At which biaxial strain in its plane does the band gap of ScBi2SbTe4Se2 (single layer) reach 0.835 eV, within 0.006 eV? I answer this with PBE calculations in VASP. Only the settings 0, +1.5, +3 and +6 % can be calculated here.

At 0 %, the first result is 0.904 eV. At the extreme setting used first, the computed value is too high. The remaining settings lie on a single side, and +1.5 % is taken next. It gives 0.873 eV. The last two runs, joined by a straight line, point to about +3.3 %. I take +3 % as the nearest setting and obtain 0.831 eV. With this, the search is done. The result is within the tolerance, and it took three runs.